This search covers 10 crystals of space group P4mm, and the aim is a formation energy of -0.85 eV/atom within 0.10 eV/atom. Candidates are calculated one by one with LDA in SIESTA 5.4.2. The table below lists the mean nearest-neighbour distance for each candidate, taken from earlier calculations.

<table>
<tr><th>candidate</th><th>mean nearest-neighbour distance (Å)</th></tr>
<tr><td>Ag3Au2Pd3</td><td>2.7678</td></tr>
<tr><td>AlCoCuW</td><td>2.4359</td></tr>
<tr><td>Ag2Au3Pt</td><td>2.8123</td></tr>
<tr><td>BaPd2SeC</td><td>2.4513</td></tr>
<tr><td>Al3NiIrRu</td><td>2.5112</td></tr>
<tr><td>CaTaNO2</td><td>2.0194</td></tr>
<tr><td>Al3PtRhIr</td><td>2.5809</td></tr>
<tr><td>SrTaNO2</td><td>2.0877</td></tr>
<tr><td>BaTaNO2</td><td>2.1255</td></tr>
<tr><td>Au3PtIr2</td><td>2.7092</td></tr>
</table>

In earlier results for crystals of space group P4mm, the formation energy is mostly higher where the mean nearest-neighbour distance is larger. This is used to choose the next candidate. For Au3PtIr2, the first candidate, the formation energy comes out as 0.08 eV/atom. Too high. Next comes Al3NiIrRu, whose mean nearest-neighbour distance is smaller, at 2.5112 Å, and its result is -0.84 eV/atom. Thus the crystal being looked for is found after two runs.